The aim was to find the strain along [100] under uniaxial stress for which the volume per atom of Bi3Sb (Cm) equals 35.890 Å³ to within 0.030 Å³. To this end, PBE calculations were run with VASP. Runs are available at 0, +0.75, +1.5 and +2.25 % only.

The starting point was 0 %, for which 35.666 Å³ was found. A value that is too low has been obtained up to this point. Since stretching a crystal usually gives it more volume, the setting +1.5 % is selected next, and the result is 35.936 Å³. The runs at 0 % and +1.5 % lie on either side of the target. Accordingly, +0.75 % was tried next, yielding 35.806 Å³. The search is ended without a suitable setting. For the neighbouring settings +0.75 % and +1.5 %, results on either side of 35.890 Å³ were obtained, and neither lies within the tolerance. The nearest result, 35.936 Å³, was given by +1.5 %. Linear interpolation between the two places the target at about +1.23 %.